The aim here is a density of 5.203 g/cm³ for ZnSe (wurtzite), to within 0.010 g/cm³, by adjusting the biaxial strain in the (0001) plane. Each trial is a calculation with PBEsol in VASP. The calculations can only be carried out at a fixed set of settings, namely 0, +1, +2 and +3 %.

Starting at 0 %, the calculation returns 5.345 g/cm³.

The value so far is too high. Since stretching a crystal usually lowers its density, the next setting to try is +2 %, on the side this points to. It gives 5.200 g/cm³. With this, the target of 5.203 g/cm³ is met within the tolerance, and no further runs are needed.